At which pressure does the mean nearest-neighbour distance of Sc4AlN5 (I4/mmm) come to 2.131 Å, within 0.001 Å? Calculations with PBE in the unnamed code are used to answer this. Calculations are available only at the following settings: 0, 2.5, 5, 7.5 and 10 GPa.

The first setting tried is 0 GPa, and the value there is 2.149 Å. The next run uses 5 GPa and gives 2.135 Å. This choice follows from the value so far being too high, since pressure usually brings the atoms closer together. Drawing a straight line through the last two results gives about 6.4 GPa for the target. The run is made at 7.5 GPa, the nearest available setting, and yields 2.128 Å. No setting meets the tolerance. The neighbouring settings 5 GPa and 7.5 GPa give results on either side of the target of 2.131 Å, but neither is close enough. The nearer is 7.5 GPa, at 2.128 Å, and linear interpolation between the two places the target at about 6.4 GPa.